We sought the strain along [010] under uniaxial stress at which the volume per atom of MgZn2CdO4 (Pm) reaches 13.458 Å³, within 0.007 Å³, using PBE calculations in VASP 6.6.1. Within this study, runs can be made at 0, +1.2, +2.4 and +3.6 % and at no other setting.

We started at 0 %, which gives 13.412 Å³. At this stage the result was too low. It is known that stretching a crystal usually gives it more volume, so +1.2 % was chosen next, giving 13.461 Å³.

Since this result is within the tolerance, no further runs were needed. In total, the search took two runs. The interpolated setting for exactly 13.458 Å³ is about +1.13 %.